**Candidates from crystals that contain indium for a given Young's modulus**

Question: which of 10 crystals that contain indium has a Young's modulus of 85.7 GPa, within 4.0 GPa? The Young's modulus is calculated for one candidate at a time, with SevenNet-l3i5 in SevenNet.

Earlier calculations give the mean nearest-neighbour distance of each candidate:

| candidate | mean nearest-neighbour distance (Å) |
|---|---|
| Mg3GaInO6 (R3m) | 1.994 |
| LuAl4In3O12 (R3) | 1.950 |
| InCuAgSn (Pmn2_1) | 2.725 |
| GaInCd2O5 (P6_3/mmc) | 2.105 |
| In2SbP (R-3m) | 2.855 |
| In4AsP3 (P3m1) | 2.596 |
| GaIn3As2N2 (Pm) | 2.245 |
| Ca2In2O5 (Pmm2) | 2.103 |
| In7SbAs2P4 (Cm) | 2.616 |
| GaIn5Sb5P (Cm) | 2.720 |

Earlier results for crystals that contain indium show that those with a larger mean nearest-neighbour distance mostly have a lower Young's modulus. This guides the choice. First candidate: Mg3GaInO6, with a Young's modulus of 135.3 GPa. To bring the value down, GaIn3As2N2 is chosen (mean nearest-neighbour distance 2.245 Å, larger). Result: 50.7 GPa. Drawing a straight line through the two latest points gives a mean nearest-neighbour distance of roughly 2.141 Å. GaInCd2O5, with 2.105 Å, is nearest and yields 82.0 GPa. This crystal fits the target, and the search ends after three runs.